# CdCu2SnTe4 (I-42m): matching a target distance to the site's neighbours through the share of Te replaced by S

The task was to find the share of Te replaced by S that brought the distance to the site's neighbours of CdCu2SnTe4 (I-42m) to 2.421 Å, within 0.002 Å. Each run was a PBEsol calculation done in GPAW 26.7.0. We could only run calculations at 0, 6.25, 12.5 and 25 %, so we limited the search to these settings.

As a starting point we chose 12.5 %. The result was 2.416 Å.

Too low. One run did not tell us the direction, so we made a second one at 6.25 % and got 2.421 Å. This was within the tolerance, so the search stopped here.